Tuning the formation energy of Na2TiO3 (C2/c) by share of Ti replaced by Sn

The aim here is to find the share of Ti replaced by Sn at which Na2TiO3 (C2/c) has a formation energy of -2.147 eV/atom, to within 0.030 eV/atom. The runs were done with PBEsol in VASP 6.6.1. Bear in mind that we can only look at 0, 25, 50, 75 and 100 %, since those are the settings for which runs can be done here.

The first run, at 0 %, gives -2.495 eV/atom.

The first run sat at one end of the available settings and its value came out too low. That leaves only the settings on one side, so the next run uses 50 %, which gives -2.131 eV/atom.

That is close enough to the target of -2.147 eV/atom, and the search ends.